Finding a target density among crystals of space group Amm2 that contain silver

Among 12 crystals of space group Amm2 that contain silver, one is sought whose density lies within 0.30 g/cm³ of 7.72 g/cm³. Candidates are calculated one after the other, using PBEsol in SIESTA.

The mean atomic mass is available for all candidates before the search. The list follows.

<table>
<tr><th>candidate</th><th>mean atomic mass (u)</th></tr>
<tr><td>Ni2Cu3AgSn2</td><td>81.66</td></tr>
<tr><td>Mg6AgSb</td><td>46.93</td></tr>
<tr><td>Ti5Ag3</td><td>70.37</td></tr>
<tr><td>InAgAu2</td><td>154.16</td></tr>
<tr><td>AgAu2Sn</td><td>155.13</td></tr>
<tr><td>Al5Ag3</td><td>57.31</td></tr>
<tr><td>Co2Cu3AgSn2</td><td>81.72</td></tr>
<tr><td>Cu4AgAu3Sn4</td><td>118.98</td></tr>
<tr><td>In3Cu3Ag4</td><td>96.66</td></tr>
<tr><td>Cu5AgSn2</td><td>82.88</td></tr>
<tr><td>Ga5Ag3</td><td>84.03</td></tr>
<tr><td>CuAg11Sn4</td><td>107.81</td></tr>
</table>

Among crystals of space group Amm2 that contain silver, those with a higher mean atomic mass mostly have a higher density. The search uses this as a guide.

1. Ni2Cu3AgSn2 is calculated first. It gives 9.65 g/cm³.
2. Above the target. The search turns to Al5Ag3, whose mean atomic mass is 57.31 u, a lower value. Its result is 5.80 g/cm³.
3. A linear estimate from the last two results gives a mean atomic mass of about 69.45 u. The closest remaining candidate is Ti5Ag3, at 70.37 u. The result is 7.04 g/cm³.

Search closed without a match after three runs. The results so far and the search rule put the wanted mean atomic mass between 70.37 u and 81.66 u. No untried candidate has a mean atomic mass in that interval. The closest result was that of Ti5Ag3, at 7.04 g/cm³.